TaNbAl2O8 (Cm): setting the band gap by biaxial strain in the (010) plane

The aim is to find the biaxial strain in the (010) plane at which the band gap of TaNbAl2O8 (Cm) reaches 3.554 eV, to within 0.005 eV. Calculations with PBE in CP2K are used for this. Only the following settings can be calculated: -2.4, -1.2, 0, +1.2 and +2.4 %.

A first run at 0 % yields 3.590 eV.

The value is too high. With only one run the direction is unknown, so a second run follows at +2.4 %, giving 3.647 eV.

The straight line through the two most recent runs meets the target at about -1.5 %. At -1.2 %, the nearest setting, the result is 3.571 eV.

A linear estimate from the last two runs puts the target near -2.0 %. The closest setting available, -2.4 %, gives 3.555 eV.

That is close enough to 3.554 eV, and the search finishes here.